Among 12 crystals of space group P4/mmm, one with a longitudinal speed of sound of 3.2 km/s, within 0.2 km/s, is sought. Candidates are calculated one at a time with PBEsol in VASP. Already available for each candidate is its mean atomic mass, as follows.

```
candidate,mean atomic mass (u)
Sr2ZrSnO6,48
ScHfN2,63
LaSnPb2,168
Sc2SN,34
Cs2ClF,80
KNaBr2,55
AlRh2Ir,106
NbCoRu2,88
TiIn,81
ZnCdO2,52
Mg3ZnO4,25
Sc2CuRu,64
```

Earlier results for crystals of space group P4/mmm show that those with a higher mean atomic mass mostly have a lower longitudinal speed of sound, and this guides the choice.

The first candidate is Mg3ZnO4, and its longitudinal speed of sound comes out as 8.4 km/s. That lies above the target. Choosing a higher mean atomic mass leads to AlRh2Ir, at 106 u, which gives 5.8 km/s. Too high, so the search moves to a higher mean atomic mass. LaSnPb2, at 168 u, gives 3.1 km/s. This crystal is the one that was looked for, so the search ends here.